For WMo3Te7Se (P3m1), the strain along [11-20] under uniaxial stress is varied until the minimum direct gap comes to 0.672 eV, within 0.010 eV. The calculations use PBE in CP2K. Before these calculations, all structures were relaxed with rev-vdW-DF2. The choice of setting is restricted to -3, -1.5, 0, +1.5 and +3 %.

The first run, at 0 %, gives 0.614 eV. The value is too low, and a single point gives no direction. A second run at +1.5 % gives 0.572 eV. A linear estimate from the last two runs puts the target near -2.1 %. The next run is at -1.5 %, the closest setting available, and gives 0.667 eV. That meets the target of 0.672 eV. Search complete.